For NaI (rock salt), the share of Na replaced by Li is sought at which the lattice parameter a equals 6.085 Å within 0.030 Å. The search uses r2SCAN as implemented in GPAW 26.7.0. The available runs are restricted to 0, 25, 75 and 100 %.

A first calculation at 25 % returns 6.376 Å. This is above the target, and a single run does not show which way to move, so a second run is made at 100 %. It gives 6.031 Å. The target therefore lies between the results at 25 % and 100 %, so the next run is at 75 %, between the two. It gives 6.161 Å. No setting meets the tolerance. The target of 6.085 Å lies between the results for the neighbouring settings 75 % and 100 %, but neither is close enough. The nearer is 100 %, at 6.031 Å. A straight line between the two results reaches the target at about 90 %.